Using ABINIT 10.8.3 with PBE+D2, runs at several values of the number of layers are made until the electron affinity of MoSe2 (P6_3/mmc) is within 0.020 eV of 3.712 eV. Each crystal structure had first been relaxed with PBE+D3(BJ), and these calculations build on that. Runs are available only at the following settings: 1, 2, 3 and 4 layers.

The search starts at 2 layers, which gives 3.937 eV. That is too high. One run does not show which way to go, so a second run follows at 4 layers. It gives 4.071 eV.

That moved away from the target. The next run therefore goes to the other side, to 1 layer, and gives 3.699 eV. That is within the tolerance of the target, so the search ends after three runs in total.